# Finding the biaxial strain in the (110) plane that gives Hf2SiGeO8 (I-4) a chosen density

For Hf2SiGeO8 (I-4), the density depends on the biaxial strain in the (110) plane. The search seeks a density of 7.774 g/cm³, within 0.030 g/cm³. The calculations use VASP 6.6.1 with PBE. The possible settings are -3, -1.5, 0, +1.5 and +3 %. Values between them were not calculated.

The search starts at -3 %. This gives 8.211 g/cm³. The result so far was too high. Since stretching a crystal usually lowers its density, the next run used -1.5 %. It gave 8.075 g/cm³. A linear estimate from the last two runs puts the target near +1.8 %. The closest setting is +1.5 %, which gives 7.786 g/cm³. This is within the tolerance, and the search ended.

The table below lists all runs described above, in the order in which they were made.

| strain (%) | density (g/cm³) |
|---|---|
| -3 | 8.211 |
| -1.5 | 8.075 |
| 1.5 | 7.786 |